My question here is simple: what biaxial strain in the (001) plane brings the volume per atom of AlB2PN2 (I-4m2) to 8.850 Å³, give or take 0.030 Å³? To find out, I ran LDA calculations in SIESTA. Only the following settings could be computed: -2.4, -1.2, 0, +1.2 and +2.4 %.

I began with 0 %, which gives 9.123 Å³.

So far the value was too high. It is well established that stretching a crystal usually gives it more volume, so the next setting to try was -2.4 %, and it gave 8.829 Å³. Since this is within the tolerance, there was no need for another run.